# Finding the biaxial strain in the (0001) plane that gives KNbSe2 (P6_3/mmc) a set maximum zone-centre phonon frequency without LO shift

The maximum zone-centre phonon frequency without LO shift of KNbSe2 (P6_3/mmc) depends on the biaxial strain in the (0001) plane. We look for the setting that gives 313.9 cm⁻¹, within 0.7 cm⁻¹. Each run uses PET-OMAD-S in UPET. Only a fixed set of settings is available: -3, -2, -1 and 0 %.

We start at 0 %. The result is 300.4 cm⁻¹. With the first run placed at the extreme end of the range and its result too low, the search could only move in one direction. -2 % was therefore tried next, giving 307.9 cm⁻¹. We draw a straight line through the last two results. It hits the target near -3.6 %. We run at -3 %, the closest setting, and get 313.8 cm⁻¹. That is close enough to 313.9 cm⁻¹, and we stop here after three runs.